**Adjusting share of N replaced by As to reach a target mean nearest-neighbour distance in GaInN2 (P-4m2)**

At which share of N replaced by As does the mean nearest-neighbour distance of GaInN2 (P-4m2) reach 2.134 Å, within 0.030 Å? We answer this with calculations using SevenNet-0 in SevenNet 0.13.0. Runs can be done at 0, 25, 50 and 100 %, and at no other setting.

We start at 0 %. The result is 2.042 Å. The result of the first run, made at the edge of the range of settings, was below the target. This leaves settings on one side only. Of these, 25 % is run next, with the result 2.119 Å. This result is within the tolerance, and the search ends after two runs.